# Picking one of the crystals that contain magnesium by its maximum zone-centre phonon frequency without LO shift

This section searches 10 crystals that contain magnesium for one with a maximum zone-centre phonon frequency without LO shift of 979.95 cm⁻¹. A deviation of 20.00 cm⁻¹ is allowed. Each candidate is calculated separately with SevenNet-l3i5+D3(BJ) in SevenNet. The mean atomic mass does not need to be calculated. The table lists it for every candidate.

| candidate | structure | mean atomic mass (u) |
|---|---|---|
| MgZn3Se4 | Cm | 67 |
| Mg3Ti2ZnSi2O12 | P1 | 24 |
| MgSc2SnO6 | Imm2 | 33 |
| Mg2GeSnO6 | R3 | 34 |
| MgSn5O6 | Pmm2 | 59 |
| MgCd2HgSe4 | Cm | 96 |
| MgZnSi2O6 | Pmc2_1 | 24 |
| MgZnSe2 | P3m1 | 62 |
| MgZnSe2 | R3m | 62 |
| Mg2HfTiO6 | Pmm2 | 37 |

The choice of candidate follows earlier results. For crystals that contain magnesium, the maximum zone-centre phonon frequency without LO shift mostly falls as the mean atomic mass rises.

First, Mg2GeSnO6 is calculated. The result is 698.13 cm⁻¹. The last result is below the target. So I looked for a lower mean atomic mass. Mg3Ti2ZnSi2O12 has a mean atomic mass of 24 u and gives 975.63 cm⁻¹. This crystal meets the target. No further candidates need to be checked.